## Sr2TiRuO6 (I4/m): setting the density by adjusting the strain along [001] under uniaxial stress

The question was at which strain along [001] under uniaxial stress the density of Sr2TiRuO6 (I4/m) reaches 5.616 g/cm³, to within 0.004 g/cm³. I've tried to answer it with SevenNet-0 calculations in SevenNet. I should mention that I'm limited to -1.5, 0, +1.5 and +3 %, and runs at any other setting aren't possible.

At 0 %, the starting point, the result was 5.643 g/cm³. Because stretching a crystal usually lowers its density, a value that is too high tells you which side of the range to search. I therefore went to +3 % and got 5.587 g/cm³. A linear estimate from the last two points puts the target at roughly +1.4 %, so the next run was at +1.5 %, the closest available setting, giving 5.616 g/cm³. That falls within the tolerance, so no further runs were needed.